Objective: identify which of 11 films with (001) faces that contain oxygen has an ionisation energy of 7.09 eV, within 0.10 eV. The ionisation energy is calculated with PBE in VASP 6.6.1, one candidate at a time. Known mean nearest-neighbour distances of the candidates, from earlier calculations, are as follows.

```json
[
  {"candidate": "NbAlO4(001)", "crystal structure": "C2/m", "film": "18.7 Å", "mean nearest-neighbour distance (Å)": 1.874},
  {"candidate": "SiO2(001)", "crystal structure": "rutile", "film": "5.4 Å", "mean nearest-neighbour distance (Å)": 1.685},
  {"candidate": "ScAlO3(001)", "crystal structure": "C2/m", "film": "12.8 Å", "mean nearest-neighbour distance (Å)": 1.933},
  {"candidate": "HfCdO3(001)", "crystal structure": "C2/m", "film": "14.1 Å", "mean nearest-neighbour distance (Å)": 2.065},
  {"candidate": "TeO2(001)", "crystal structure": "P2_12_12_1", "film": "8.8 Å", "mean nearest-neighbour distance (Å)": 1.882},
  {"candidate": "ZnO(001)", "crystal structure": "rock salt", "film": "8.7 Å", "mean nearest-neighbour distance (Å)": 2.153},
  {"candidate": "MgO(001)", "crystal structure": "rock salt", "film": "17.0 Å", "mean nearest-neighbour distance (Å)": 2.119},
  {"candidate": "Mg4ZnO5(001)", "crystal structure": "Immm", "film": "15.1 Å", "mean nearest-neighbour distance (Å)": 2.079},
  {"candidate": "Ba2TiO4(001)", "crystal structure": "I4/mmm", "film": "20.2 Å", "mean nearest-neighbour distance (Å)": 2.227},
  {"candidate": "GeO2(001)", "crystal structure": "–", "film": "7 Å, Ge at the surface", "mean nearest-neighbour distance (Å)": 1.851},
  {"candidate": "GaBiO3(001)", "crystal structure": "C2/m", "film": "13.8 Å", "mean nearest-neighbour distance (Å)": 2.053}
]
```

Guide for films with (001) faces that contain oxygen: a larger mean nearest-neighbour distance mostly means a lower ionisation energy, according to earlier results. Candidate 1: SiO2(001). Result: 7.86 eV. To bring the value down, a crystal with a larger mean nearest-neighbour distance is taken: GeO2(001), at 1.851 Å. Its result is 7.07 eV. This crystal meets the target of 7.09 eV within tolerance. The search ends after two runs.